**Tuning the mean nearest-neighbour distance of MgCd3Se2S2 (Cm) by biaxial strain in the (001) plane**

Goal: the biaxial strain in the (001) plane at which the mean nearest-neighbour distance of MgCd3Se2S2 (Cm) reaches 2.5175 Å, within 0.0009 Å. Calculations use PBEsol in Quantum ESPRESSO 7.5. The choice is limited to -3, -2, -1 and 0 %. Runs at other settings are not possible.

First setting 0 %. The value comes out as 2.5294 Å.

Current value: too high. Since stretching a crystal usually moves its atoms apart, the search moves toward −1 %. The run at −1 % gives 2.5235 Å.

The last two points on a straight line give about −2.0 % for the target. The run goes to −2 %, the nearest option, and gives 2.5173 Å.

The value is within the tolerance. The target was 2.5175 Å. Runs made: three runs.